A screen of crystals of space group Pc that contain oxygen by band gap

The goal was to find, among 10 crystals of space group Pc that contain oxygen, a crystal with a band gap of 3.6 eV, give or take 0.2 eV. Candidates were calculated one by one with PBE in Quantum ESPRESSO 7.5. Below are the candidates together with their volume per atom, as found in earlier calculations.

| candidate | volume per atom (Å³) |
|---|---|
| ZrTiO4 | 11.20 |
| Na2ZnSiO4 | 13.04 |
| NaLiAl2O4 | 11.69 |
| TaAlO4 | 10.02 |
| ZrNbO4 | 11.50 |
| LuTaO4 | 12.16 |
| HfTiO4 | 11.09 |
| Na2MgSiO4 | 13.11 |
| TiVO4 | 10.43 |
| SiGeO4 | 15.85 |

For crystals of space group Pc that contain oxygen, earlier results suggested that a larger volume per atom usually meant a larger band gap, so the search followed that lead. SiGeO4 was calculated first. Its band gap came to 4.0 eV. The value was too high, pointing to a smaller volume per atom. The next candidate, Na2MgSiO4 with 13.11 Å³, gave 3.8 eV. Na2MgSiO4 met the target with 3.8 eV, after two runs.